### Selecting one of the crystals of three elements by its Debye temperature

Which of 13 crystals of three elements has a Debye temperature of 433.45 K, within 20.00 K? The Debye temperature is calculated for one candidate at a time, with LDA in SIESTA 5.4.2.

The table lists the candidates with their volume per atom. The values come from earlier calculations.

| candidate | structure | volume per atom (Å³) |
|---|---|---|
| CaMg3Se4 | Pm-3m | 21.251 |
| CuAg2Sn | Pmm2 | 16.479 |
| Cd4S3O | Pm-3m | 17.512 |
| BaZrN2 | R-3m | 15.331 |
| LiAlAg2 | Heusler | 14.757 |
| Mg3ZnO4 | P4/mmm | 9.205 |
| Ga4SbP3 | Amm2 | 21.804 |
| LiAlAu2 | Heusler | 14.488 |
| LiCo2Si | Heusler | 9.599 |
| Ba3SrF8 | Pm-3m | 17.654 |
| NiPtMo | Imm2 | 13.211 |
| GaInAs2 | R3m | 25.036 |
| Pb4Te3Se | Pm-3m | 31.739 |

Earlier results for crystals of three elements suggest a rule. A larger volume per atom mostly comes with a lower Debye temperature. Candidates were chosen with this in mind. The search begins with Cd4S3O, which gives 317.81 K. This falls short of the target. NiPtMo is chosen next, since its volume per atom of 13.211 Å³ is smaller. The result is 422.72 K. This is the crystal that was looked for. No further crystals were checked.